### Controlling the lattice parameter c of Cu3Sn (P6_3/mmc) through the share of Cu replaced by Pt

To locate the share of Cu replaced by Pt giving a lattice parameter c of 4.302 Å (within 0.004 Å) for Cu3Sn (P6_3/mmc), a series of PBEsol calculations was run in VASP 6.6.1. The grid of settings comprised 0, 5.56, 8.33 and 16.67 % only.

Starting at 0 %, we obtained 4.242 Å. The starting run was made at the end of the available range, and its value was too low. Only settings on one side were left, and 8.33 % was tried next. It gave 4.300 Å. The value was within the tolerance, and the search was complete after two runs.